Setting the volume per atom of CoNiCu (Cm) with the strain along [010] under uniaxial stress: a worked example

In this example we search for a value of the strain along [010] under uniaxial stress. At that value, the volume per atom of CoNiCu (Cm) should be 11.242 Å³, give or take 0.007 Å³. We use EAM in LAMMPS 22 Jul 2025 for every run. Keep in mind that only a few settings are available. They are -3, -2, -1 and 0 %.

Our starting point is 0 %. There the calculation gives 11.337 Å³.

The current value is too high. Here the physics helps, since stretching a crystal usually gives it more volume. The next setting is therefore -1 %. It gives 11.288 Å³.

Draw a straight line through the last two runs. It reaches the target at about -1.9 %. The nearest available setting is -2 %, which gives 11.240 Å³.

This is within the tolerance. So the search stops here.